**Searching among crystals of space group Immm for a target maximum zone-centre phonon frequency without LO shift**

The question in this section is which of 13 crystals of space group Immm has a maximum zone-centre phonon frequency without LO shift of 757 cm⁻¹, to within 20 cm⁻¹. The maximum zone-centre phonon frequency without LO shift was calculated one candidate at a time with PET-OMat-S in UPET. Earlier calculations give the mean nearest-neighbour distance for every candidate, as shown in the following table.

```
candidate   mean nearest-neighbour distance (Å)
NiCuPd2Sn2                                2.679
Ni2IrSi6                                  2.363
ZrNbSi2                                   2.652
TiNbSi2                                   2.591
Ni2Cu3                                    2.479
Zr3HfO8                                   2.104
ZrTi2N3                                   2.136
BaY2PdO5                                  2.234
Co2Cu3                                    2.436
Y4InN5                                    2.420
HfNbSi2                                   2.648
Y3Ga8                                     2.656
VCu2                                      2.477
```

In earlier results for crystals of space group Immm, the mean nearest-neighbour distance and the maximum zone-centre phonon frequency without LO shift mostly move in opposite directions, with a larger mean nearest-neighbour distance going with a lower maximum zone-centre phonon frequency without LO shift, and this guided the choice. The calculation for TiNbSi2, the first candidate, gives 386 cm⁻¹. The result falls short of the target, so ZrTi2N3 was chosen for its smaller mean nearest-neighbour distance (2.136 Å). It gives 551 cm⁻¹. As this is too low, a crystal with a smaller mean nearest-neighbour distance was needed, and Zr3HfO8, at 2.104 Å, gives 753 cm⁻¹. This is close enough to 757 cm⁻¹ to meet the tolerance, so this crystal is the one that was wanted.